### B3As2P (Imm2): finding the biaxial strain in the (100) plane that gives a target band gap

At which biaxial strain in the (100) plane does the band gap of B3As2P (Imm2) come to 0.780 eV, within 0.010 eV? This is determined here by calculations with PBEsol+D3(BJ), carried out in Quantum ESPRESSO 7.5. Runs can be performed at 0, +0.8, +1.6 and +2.4 %, and at no settings in between.

At 0 %, the first calculation gives a value of 0.987 eV. The opening run sat at one end of the available settings, and the value it produced was too high. The remaining candidates all lie on one side, so +1.6 % comes next. Its result is 0.845 eV. A straight line through the last two runs reaches the target at about +2.33 %. The nearest available setting is +2.4 %, which gives 0.784 eV. The value is close enough to the target, and the search ends after three runs.